In this section I look for the pressure that brings the mean nearest-neighbour distance of InCuSn (I4mm) to 2.8811 Å, within 0.0020 Å, with calculations done in SIESTA 5.4.2 at the PBE level. Only the settings 0, 1, 2 and 3 GPa were available for the runs.

The first run, at 0 GPa, gives 2.9041 Å. It is known that pressure usually brings the atoms closer together. As the current value was too high, this pointed towards 1 GPa, and that run returned 2.8920 Å. A straight line through the last two runs reaches the target at about 1.9 GPa, so the next run was made at the nearest available setting, 2 GPa, which gives 2.8800 Å. This value is sufficiently close to the target, and so no further runs were needed.

For reference, every run from this search is collected in the following table, in the order they were made.

| pressure (GPa) | mean nearest-neighbour distance (Å) |
|---|---|
| 0 | 2.9041 |
| 1 | 2.8920 |
| 2 | 2.8800 |